The question is which of 16 crystals of space group Pmn2_1 has a density of 6.6 g/cm³, within 0.3 g/cm³. The density is calculated with PBE in GPAW, one candidate at a time. The mean atomic mass of each candidate, known in advance, is listed here.

```
candidate,mean atomic mass (u)
VWC,82.26
Si2GeC,35.20
GeSnO4,42.56
Lu2Ru2SiGe,108.80
TaNbAsP,94.94
NbCo2NiSi2,54.27
NiPdSiGe,66.46
SrCa2MgSi2,41.38
SrCa2MgPb2,101.08
NiPtSiGe,88.62
OsSnTe,145.51
Pd2SiGe,78.39
ZnGeO2,42.50
ZrNiGe2,73.79
NiPdSi2,55.32
Cu3PS4,43.73
```

For crystals of space group Pmn2_1, previous results suggest that the mean atomic mass and the density tend to rise together. So a candidate with a higher mean atomic mass is likely to have a higher density as well. I started with NiPdSiGe, which gives 7.6 g/cm³. We are above the target, so I chose NiPdSi2, which has a lower mean atomic mass (55.32 u). The calculation gives 6.7 g/cm³. So this crystal is the one, found after two runs.